Matching a wanted ionisation energy within films with (11-20) faces

Which of 13 films with (11-20) faces has an ionisation energy of 4.716 eV, within 0.100 eV? We calculate the ionisation energy one candidate at a time with HSE06@PBE in GPAW. All structures had previously been relaxed with PBEsol, a different method from the one used for the properties. The band gap of each candidate is known from earlier calculations and is listed in the following table.

| candidate | crystal structure | film | band gap (eV) |
|---|---|---|---|
| Mg2AsI(11-20) | P3m1 | 8.2 Å | 1.97 |
| ZnGaPS(11-20) | R3m | 5.7 Å | 2.00 |
| NaLiCl2(11-20) | R-3m | 9.4 Å | 5.92 |
| GeSe(11-20) | R3m | 9.8 Å | 0.86 |
| SiSn(11-20) | P3m1 | 4.2 Å, H-capped | 2.61 |
| CaPbS2(11-20) | R-3m | 6.1 Å | 0.98 |
| Na3LiS4(11-20) | P-6m2 | 6.5 Å | 2.30 |
| BN(11-20) | wurtzite | 10.2 Å | 5.51 |
| GaAlN2(11-20) | – | 8 Å, Al at the surface | 3.42 |
| ZnSe(11-20) | wurtzite | 8.0 Å | 3.19 |
| SrMoSnO6(11-20) | P312 | 5.3 Å | 3.47 |
| Ag2BrCl(11-20) | R-3m | 3.9 Å | 2.95 |
| Zn2HgTe3(11-20) | P3m1 | 6.6 Å | 2.12 |

Since earlier results for films with (11-20) faces show a larger band gap mostly accompanying a higher ionisation energy, the search among them relied on this tendency.

The search starts with BN(11-20), for which the ionisation energy is 7.598 eV. The value exceeds the target, so the next candidate has a smaller band gap. This is Zn2HgTe3(11-20), with 2.12 eV, and it gives 5.562 eV. This is too high, so a crystal with a smaller band gap comes next: CaPbS2(11-20), whose band gap is 0.98 eV. It gives 4.253 eV. With the result too low, the search moves to Mg2AsI(11-20), whose band gap of 1.97 eV is larger, and obtains 5.322 eV. After four runs, no untried candidate remains with a band gap between 0.98 eV and 1.97 eV, which is the interval where the results and the guiding rule place the wanted crystal. Of the crystals computed, CaPbS2(11-20) came closest, with 4.253 eV.